**Zn2GaAgO4 (P2/m): determination of the pressure that yields a target lattice parameter b**

The pressure at which the lattice parameter b of Zn2GaAgO4 (P2/m) equals 2.9590 Å within 0.0020 Å is sought. Calculations are carried out with PBEsol in VASP 6.6.1. The available settings are limited to 0, 2, 4 and 6 GPa, and no runs are possible at other values.

The initial setting is 2 GPa, for which the calculation gives 2.9439 Å. So far the result is too low. It is known that pressure usually shortens the lattice parameters. The search is therefore moved to 0 GPa, and 2.9583 Å is obtained. The search therefore ends, the target of 2.9590 Å having been reached within the tolerance after two runs.